At which strain along [0001] under uniaxial stress does the transverse strain of YScAlN3 (P3m1) reach −0.32 %, within 0.04 %? We answer this with LAK calculations in VASP. Runs are restricted to -2, -1, +1 and +2 %, and no other settings can be requested.

The search begins at −1 %, with a result of 0.19 %. A crystal that is stretched in one direction usually shrinks across it. With the value so far too high, the search continues at +2 %, which yields −0.32 %. The result lies within the tolerance, and the search ends after two runs.